## Finding the biaxial strain in the (0001) plane at which SnSeS (P-3m1) reaches a target minimum direct gap

Calculations with PBE+D3(BJ) in GPAW 26.7.0 are used to determine the biaxial strain in the (0001) plane at which the minimum direct gap of SnSeS (P-3m1) equals 1.13 eV, within a tolerance of 0.02 eV. The setup permits calculations at 0, +0.5, +1 and +1.5 %, and no other values can be chosen.

A first calculation is made at +1 %. The result is 0.88 eV. Too low so far. To find out which way the value moves, we try +0.5 % and obtain 1.00 eV. A linear estimate from the last two runs places the target near -0.04 %. We therefore run at 0 %, the closest setting available, and obtain 1.13 eV. Since this is within the tolerance, the search is complete.